Runs with PBEsol in CP2K 2026.2 are used to find the strain along [001] under uniaxial stress at which BaNaTiBiO6 (F-43m) reaches a minimum direct gap of 0.38 eV. A deviation of up to 0.01 eV is accepted. Calculations are available only at -2, -1, 0, +1 and +2 %.

Run 1 is at 0 % and gives 0.42 eV.

The result is too high. A single run cannot show the direction. The next run is at +1 %, and it gives 0.38 eV. This is within the tolerance. The search ends here.